**Adjustment of biaxial strain in the (001) plane to meet a density specification for ZnSe (rock salt)**

Question: at which biaxial strain in the (001) plane does the density of ZnSe (rock salt) reach 6.513 g/cm³, within 0.020 g/cm³? Calculations with PBEsol in the unnamed code are used to answer it. Runs are available only at 0, +1, +2 and +3 %.

The first run, at 0 %, gives 6.551 g/cm³. The value so far is too high. Since stretching a crystal usually lowers its density, the next run moves to +1 %, which gives 6.470 g/cm³. Result of the search: no setting found. The target, 6.513 g/cm³, falls between the values for the neighbouring settings 0 % and +1 %, and neither is close enough. 0 % is nearer, at 6.551 g/cm³. Interpolating linearly, the target would be reached at about +0.5 %.